Among 14 crystals of four elements, the aim was to find one with an electronic permittivity of 2.774 within 0.200. The electronic permittivity was calculated for one candidate at a time with PBEsol in VASP. The table below gives the band gap for each candidate, as obtained in previous calculations.

\begin{tabular}{lrr}
\hline
candidate & structure & band gap (eV) \\
\hline
YInH6O6 & P-6 & 2.95 \\
NbAg3Te3Se & R3m & 0.95 \\
MgSc4ZnO8 & F-43m & 3.54 \\
NaMgBO3 & C2/c & 3.67 \\
MgZrAl2O6 & P4/mmm & 1.94 \\
Mg3Zn3TeSe5 & P31m & 1.63 \\
Sr4H4Br3Cl & I4mm & 3.55 \\
BaSrHf2O6 & Cmmm & 3.51 \\
TiSiPb2O6 & Fm-3m & 1.70 \\
Y2GaInN4 & P2/m & 1.60 \\
SrPtTeO6 & P312 & 2.22 \\
LiAg2PS4 & I-42m & 1.64 \\
ScAlSb2O6 & R3m & 3.06 \\
ZrHf2TiO8 & P1 & 2.88 \\
\hline
\end{tabular}

For crystals of four elements, previous results indicated that a larger band gap was mostly accompanied by a lower electronic permittivity. This trend was used to choose the next candidate.

A first calculation for YInH6O6 yielded an electronic permittivity of 3.539.

Since the value exceeded the target, the next candidate had a larger band gap. This was BaSrHf2O6 (3.51 eV), which gave 4.586.

The rule of thumb failed for BaSrHf2O6, whose result lay further from the target. The band gap alone was therefore not decisive, and the search went on. As the last result was too high, the search moved to a larger band gap and took NaMgBO3 (3.67 eV), giving 2.745.

With this result, the crystal that was looked for had been found.